**AlInB2N4 (Pm): adjusting biaxial strain in the (010) plane to reach a set density**

Goal: a density of 4.200 g/cm³ (within 0.010 g/cm³) for AlInB2N4 (Pm), reached by changing the biaxial strain in the (010) plane. Calculations were done with PET-OMat-S in UPET. Only the settings 0, +1, +2 and +3 % were available for the runs.

At 0 %, the first calculation gave 4.350 g/cm³. Because stretching a crystal usually lowers its density and the last result was too high, the next setting followed directly: +1 %. Its run gave 4.275 g/cm³. The last two runs, joined by a straight line, pointed to about +2.0 %. The next run was at +2 %, the nearest available setting, and gave 4.202 g/cm³. With that, the target was met and the search was closed.